The question is which of 12 crystals that contain calcium has a formation energy of -1.81 eV/atom, within 0.10 eV/atom. The formation energy is calculated with PBE in SIESTA 5.4.2, one candidate at a time.

Previous calculations have already provided the volume per atom of all candidates, as shown here:

```
candidate	volume per atom (Å³)
Na3CaLuSe4 (P-43m)	30.87
Ca2Cd2SO3 (P4/mmm)	16.14
CaAuAs (P6_3/mmc)	23.16
CaCdGeSe3 (P-6)	27.75
CaLi9Co2 (P6/mmm)	17.17
CaTiCl5 (C2/c)	25.48
Ba2CaMoO6 (Fm-3m)	15.11
Ca3MgO4 (Pm-3m)	13.30
BaCaLi2Zn2 (Amm2)	24.48
SrCaCd2O4 (P4/mmm)	15.69
SrCaTiRuO6 (Pmmm)	12.03
CaNiCl5 (C2/c)	22.23
```

Among crystals that contain calcium, a larger volume per atom has mostly gone together with a higher formation energy in earlier results, and we can use that to pick candidates.

The calculation for Ba2CaMoO6, the first candidate, gives -2.90 eV/atom.

That is too low, so the next candidate should have a larger volume per atom: CaNiCl5, with 22.23 Å³. It gives -1.45 eV/atom.

That is too high, so the next candidate should have a smaller volume per atom: CaLi9Co2, with 17.17 Å³. It gives 0.27 eV/atom.

Contrary to the rule of thumb, CaLi9Co2 ends up further from the target, so other things besides the volume per atom matter. We are above the target, so I chose SrCaCd2O4, which has a smaller volume per atom (15.69 Å³). The calculation gives -1.82 eV/atom.

SrCaCd2O4 meets the target with -1.82 eV/atom, after four runs.